Here's the question: at which pressure does the volume per atom of Zn2TeS (P3m1) reach 22.52 Å³, to within 0.03 Å³? We answer it with LDA calculations in SIESTA. The runs available to us cover 0, 0.5, 1 and 2 GPa, and nothing in between.

We start at 0 GPa and get 22.61 Å³.

With the value too high, and given that pressure lowers the volume per atom, the next setting to try is 1 GPa. It gives 22.31 Å³.

Drawing a straight line through these two points, the target falls at roughly 0.30 GPa. We go to 0.5 GPa, the closest setting we can use, and get 22.45 Å³.

Between 0 GPa and 0.5 GPa the result crosses 22.52 Å³, but those are neighbouring settings and neither lands within the tolerance. We stop here. The best we have is 0.5 GPa, giving 22.45 Å³, and a linear estimate puts the crossing at about 0.28 GPa.

Now lining up the runs in the order they were made gives the following table.

| pressure (GPa) | volume per atom (Å³) |
|---|---|
| 0 | 22.61 |
| 1 | 22.31 |
| 0.5 | 22.45 |